The question is at which thickness of a film with (010) faces the surface energy of GeO2 (Pbcn) equals 0.957 J/m², to within 0.010 J/m². It is answered by SevenNet-0 calculations carried out in SevenNet 0.13.0. Runs are available only at the following settings: 5.4, 8.1, 10.8 and 13.5 Å.

First run: setting 13.5 Å, result 1.169 J/m². The first run used a setting at one end of the available range and gave a value above the target. Only settings on one side remain. The next run uses 8.1 Å and gives 1.153 J/m².

Direction correct, step insufficient. Next run at 5.4 Å: 0.961 J/m². The search is terminated: the tolerance is satisfied after three runs.